# Finding the pressure at which Cu5W (P6_322) has the desired lattice parameter c

For Cu5W (P6_322), the pressure is sought at which the lattice parameter c equals 8.55 Å to within 0.01 Å. The calculations use r2SCAN in GPAW. Runs may be made at 0, 3, 6, 9 and 12 GPa. No other settings are possible.

Starting at 0 GPa, the result is 8.60 Å.

As pressure usually shortens the lattice parameters, and the present result is too high, the setting 3 GPa lies on the appropriate side. Its run gives 8.55 Å. The target is 8.55 Å, and this result falls within the tolerance. The search ends after two runs.